**Locating the pressure that yields a desired lattice parameter b for NiPt3Si3Ge (Pm)**

At which pressure does the lattice parameter b of NiPt3Si3Ge (Pm) reach 3.487 Å, within 0.004 Å? We answer this with PBEsol calculations in VASP 6.6.1. The accessible settings are restricted to 0, 4, 8 and 16 GPa.

The search begins at 0 GPa, with a result of 3.574 Å. The value obtained so far is too high. It is known that pressure usually shortens the lattice parameters, so the search moves to 4 GPa and obtains 3.550 Å. From a straight line through the last two runs, the target lies near 14.5 GPa. Running at the nearest setting, 16 GPa, yields 3.489 Å. The result is close enough to the target of 3.487 Å, so no further runs are needed.

For reference, each run is listed below in order of execution.

```
pressure (GPa)  b (Å)
0               3.574
4               3.550
16              3.489
```